Which biaxial strain in the (001) plane brings the mean nearest-neighbour distance of GaP (zinc blende) to 2.338 Å, within 0.002 Å, was established by successive r2SCAN calculations with VASP. Only the settings -2.4, -1.2, 0, +1.2 and +2.4 % can be examined, as the runs are restricted to these values.

At 0 %, the initial run yields 2.361 Å.

Because stretching a crystal usually moves its atoms apart, a result that is too high points to the side of the range where -2.4 % lies, and the run at that setting gave 2.339 Å.

That result falls within the tolerance, which brought the search to an end.